Which share of Pd replaced by Ru brings the transverse speed of sound of Pd (fcc) to 3.83 km/s, within 0.08 km/s? Calculations with PBEsol, done in VASP, settle this. The available settings are 0, 25, 50, 75 and 100 %. No other setting can be run.

The search starts at 100 %. The result is 3.97 km/s. The value from the first run is too high. That run used an extreme setting, so only one direction is left. We take 75 % next. The result is 3.78 km/s. This lies within the tolerance. The search is complete after two runs.